Search for the share of Mg replaced by Ca that sets the mean nearest-neighbour distance of MgTe2 (Pa-3)

Using SevenNet-0 in SevenNet 0.13.0, runs at several settings of the share of Mg replaced by Ca are made until the mean nearest-neighbour distance of MgTe2 (Pa-3) lies within 0.01 Å of 2.89 Å. Calculations are available only at 0, 25, 50, 75 and 100 %.

We start at 25 %, which gives 2.85 Å. This lies below the target, and the direction is not yet known. The second run, at 0 %, gives 2.84 Å. The value moved away from the target. A run on the other side, at 50 %, gives 2.87 Å. A straight line through the two latest runs meets the target at roughly 83 %. The next run is therefore at 75 %, the nearest available setting, giving 2.89 Å. The target value 2.89 Å is reached within the tolerance, which ends the search.

The complete sequence of runs described above is given in the following table.

| share replaced (%) | mean nearest-neighbour distance (Å) |
|---|---|
| 25 | 2.85 |
| 0 | 2.84 |
| 50 | 2.87 |
| 75 | 2.89 |